## Tuning the in-plane stress of Ti2AlNi2Sb (R3m) by biaxial strain in the (0001) plane

At which biaxial strain in the (0001) plane does the in-plane stress of Ti2AlNi2Sb (R3m) reach 2.318 GPa, within 0.400 GPa? Calculations with PBEsol in VASP answer the question. Calculations are available only at -1.6, -0.8, +0.8 and +1.6 %.

The calculation at -1.6 %, the first in the series, gives -4.586 GPa. The value found up to this point is too low. More stretching needs more tensile stress, so the search moves to -0.8 %, where the result is -2.253 GPa. By a linear estimate from the last two runs, the target lies at about +0.77 %. The closest setting that can be used is +0.8 %, and it gives 2.104 GPa. Since the value is now within the tolerance, no further runs are needed. The search took three runs in all.